Using GFN1-xTB as run in tblite, calculations are performed for Zr3HfS8 (P-42m) at several values of the pressure until its lattice parameter a lies within 0.006 Å of 6.243 Å. For this question, the available settings are 0, 1.5, 3 and 6 GPa. Runs at any setting in between cannot be made.

Starting at 3 GPa, the calculation returns 6.207 Å. Pressure usually shortens the lattice parameters, as is known from physics. With the current value too low, this fixes the side on which the next setting lies, and 0 GPa was therefore run. Its result was 6.263 Å. By a linear estimate from the two most recent runs, the target lies at about 1.1 GPa. The calculation at the nearest available setting, 1.5 GPa, gives 6.242 Å. This run, at 1.5 GPa, reaches the target with 6.242 Å, and the search concludes after three runs.